**Search over strain along [001] under uniaxial stress for a target elastic constant C44 of B2PN (P-4m2)**

The question is which strain along [001] under uniaxial stress brings the elastic constant C44 of B2PN (P-4m2) to 248 GPa within 1 GPa. It is answered by runs with PBEsol in Quantum ESPRESSO 7.5. The available settings are limited to 0, +1.5, +3 and +4.5 %.

The search starts at +3 %. The result is 232 GPa. The value is too low. A single run gives no direction, so the next try is at +4.5 %. The result is 223 GPa.

A straight line through the last two runs reaches the target near +0.3 %. The nearest available setting is 0 %, which gives 248 GPa. This lies within the tolerance. The search ends after three runs.